Calculations with GPAW at the r2SCAN level are used to find the biaxial strain in its plane at which MoTe2 (single layer) has a band gap of 1.03 eV ± 0.01 eV. The data set contains runs at 0, +1.2, +2.4 and +3.6 % and at no other settings.

The first run, at 0 %, gives 1.12 eV.
Result of the first run, at an extreme setting: too high. Settings on one side are therefore excluded, and +2.4 % is run next. It gives 0.94 eV.
From the last two points, a straight line predicts the target at about +1.2 %. Running at +1.2 %, the nearest available value, gives 1.03 eV.
This is within the tolerance, and the search ends.